The question addressed here is which biaxial strain in the (001) plane gives TiFe2Sn (Heusler) a volume per atom of 13.03 Å³, to within 0.02 Å³. Runs are carried out with PBEsol in VASP 6.6.1. The set of permitted settings is limited to -1.5, -1, -0.5 and 0 %, and any run must use one of these.

A first calculation at 0 % returns 13.22 Å³.

The value so far is too high. Since stretching a crystal usually gives it more volume, the next setting lies on the side this indicates, and -1 % gives 13.06 Å³.

The last step went the right way but not far enough, so the next run is at -1.5 %, further on. It gives 12.98 Å³.

The target of 13.03 Å³ falls between the results for -1.5 % and -1 %, two neighbouring settings, and outside the tolerance of both. The search therefore closes with no setting found. The nearest result is 13.06 Å³, from -1 %, and a straight-line estimate places the target at about -1.19 %.